**The density of WMoC (P3m1) as a function of strain along [1-100] under uniaxial stress**

This section follows a search for the strain along [1-100] under uniaxial stress at which the density of WMoC (P3m1) equals 13.433 g/cm³ within 0.010 g/cm³, using PBEsol in Quantum ESPRESSO 7.5. It is worth keeping in mind that the runs are limited to a fixed set of settings, namely -4.5, -3, -1.5 and 0 %.

We start at -1.5 % and obtain 13.245 g/cm³.
As stretching a crystal usually lowers its density, and the present value is too low, the search moves towards -4.5 %. With this setting we obtain 13.430 g/cm³.
This is within the tolerance of the target, so the search ends here.